For VCo2MoSi2 (P-4m2), the question is which pressure gives a change in volume per atom of -2.159 %, to within 0.100 %. It is answered with PBE calculations in Quantum ESPRESSO. The choice of setting is confined to 1.5, 3, 4.5 and 6 GPa.

The search starts at 3 GPa, which gives -1.433 %. The value is too high. With only one run the direction is unknown, so a second run follows at 1.5 GPa, giving -0.728 %. From the last two runs, a linear estimate places the target at roughly 4.5 GPa. The run at 4.5 GPa, the nearest setting, yields -2.122 %. This is within the tolerance, so the search ends.